Finding a target Young's modulus among crystals that contain gold

We are looking among 11 crystals that contain gold for one with a Young's modulus of 90 GPa, give or take 3 GPa. Candidates are calculated one by one with EAM in LAMMPS 22 Jul 2025. Earlier calculations give the following mean nearest-neighbour distance for each candidate.

```
candidate	mean nearest-neighbour distance (Å)
Au2PdPt (P2/m)	2.79
AgAuPt3 (P-1)	2.76
Fe3NiAu4 (P2/m)	2.65
Au7W (Im-3m)	2.82
Ag5Au3 (Pm)	2.85
Ni7Au (P4/mmm)	2.51
NiAu3 (Cu3Au type)	2.80
AgAu4 (R-3m)	2.87
Cu7Au (Fm-3m)	2.61
Au2PdPt12 (C2/m)	2.76
Ag5Au4 (I4/mmm)	2.83
```

Within crystals that contain gold, the Young's modulus is mostly lower when the mean nearest-neighbour distance is larger, based on earlier results. We lean on that here.

First up is Ni7Au, with a Young's modulus of 178 GPa.

Since the value is too high, we try NiAu3, which has a larger mean nearest-neighbour distance of 2.80 Å. Result: 108 GPa.

From the last two runs, a linear estimate suggests a mean nearest-neighbour distance near 2.87 Å. AgAu4 is closest among the rest at 2.87 Å, and it comes out at 83 GPa.

The straight line through the two most recent results hits the target at about 2.85 Å in mean nearest-neighbour distance. Nearest remaining is Ag5Au3, at 2.85 Å, giving 89 GPa.

So this is the one, and the search ends here.